The biaxial strain in the (100) plane at which the volume per atom of Ba2ZrTiO6 (P4/mmm) reaches 14.24 Å³, within 0.01 Å³, is sought by calculations with PET-OMat-S in UPET 0.3.1. Calculations are available for -0.5, 0, +0.5 and +1 % only.

At 0 %, the first run yields 14.14 Å³.

It is known that stretching a crystal usually gives it more volume. As the current value is too low, +0.5 % is run next and gives 14.24 Å³. This is within the tolerance, and the search is ended.